## Crystals that contain germanium screened for effective electron mass

This section searches 11 crystals that contain germanium for an effective electron mass of 0.40 mₑ, within 0.02 mₑ. Calculations are done individually with GPAW, using PBEsol.

Values of band gap for each candidate, from earlier calculations, are listed below.

| candidate | structure | band gap (eV) |
|---|---|---|
| Si3Ge3N8 | P3 | 3.2 |
| Si2GeSnO8 | C2/m | 2.5 |
| NbRhGe | half-Heusler | 0.6 |
| Ge2SnN4 | R3m | 1.0 |
| SiGe2SnO8 | Immm | 1.9 |
| TiGeO4 | Pmn2_1 | 1.6 |
| GeCN2O | Cc | 4.0 |
| TiGe2SnO6 | P4/mmm | 1.5 |
| TaAlGe2O6 | Fm-3m | 2.0 |
| Si6GeSnO16 | C2/m | 3.4 |
| SiGe | P2_1/m | 0.4 |

In earlier results for crystals that contain germanium, band gap and effective electron mass mostly increase together. Candidates are chosen accordingly.

First run: SiGe2SnO8, with an effective electron mass of 0.25 mₑ. Too low. Moving to a larger band gap, the next run is Si3Ge3N8 (band gap 3.2 eV), with a result of 0.39 mₑ. This meets the target of 0.40 mₑ, so the search ends with this crystal after two runs.